The task is to pick out, from 13 crystals that contain lithium, one with a maximum zone-centre phonon frequency without LO shift of 381.2 cm⁻¹ within 20.0 cm⁻¹. The candidates are calculated singly with PBE in VASP.

From previous calculations we know the volume per atom for every candidate. Here they are:

```
candidate       structure  volume per atom (Å³)
Li4InAg3S4          P-43m                19.735
LiMg              WC type                21.258
Li2ZrN2             P-3m1                10.232
Li2NbSbO6             R-3                10.792
LiPSe2                 Cc                21.998
Li2Te        antifluorite                23.042
LiGaO2               Cmmm                11.582
LiZnB2              P-6m2                10.440
Li2F            CdI2 type                12.162
LiMg6InO8          P4/mmm                10.056
Li2LuInO4           I-4m2                11.603
Li2Mg2Pb2O5         P-3m1                12.205
LiMg2Pt           Heusler                16.570
```

We lean on earlier results for crystals that contain lithium, in which a larger volume per atom mostly goes together with a lower maximum zone-centre phonon frequency without LO shift.

First up is LiZnB2, with a maximum zone-centre phonon frequency without LO shift of 1290.6 cm⁻¹. Too high. Going to a larger volume per atom, we tried Li2Te (23.042 Å³) and got 294.5 cm⁻¹. A linear estimate from the last two results points to a volume per atom near 21.945 Å³. The nearest remaining candidate is LiPSe2 (21.998 Å³), which gives 385.6 cm⁻¹. So this is the crystal we were looking for, and the search ends after three runs.